**Finding the share of S replaced by Te that gives In2SeS (R3m) a wanted lattice parameter b**

At which share of S replaced by Te does the lattice parameter b of In2SeS (R3m) reach 4.1875 Å, within 0.0100 Å? We answer this with PBE+D3(BJ) calculations in VASP. Keep in mind that runs can be done at 0, 33.3, 66.7 and 100 % and nowhere in between.

We start at 66.7 % and get 4.1041 Å.
This is below the target, but one point does not give a direction. A second run at 0 % gives 3.9571 Å.
The result moved away from the target. The next run is on the other side, at 100 %, and gives 4.1892 Å.
That is close enough to the target of 4.1875 Å, and we are done after three runs.
For exactly 4.1875 Å, interpolation between the runs gives about 99.3 %.

The runs described above appear below in the same order as they were made.

| share replaced (%) | b (Å) |
|---|---|
| 66.7 | 4.1041 |
| 0 | 3.9571 |
| 100 | 4.1892 |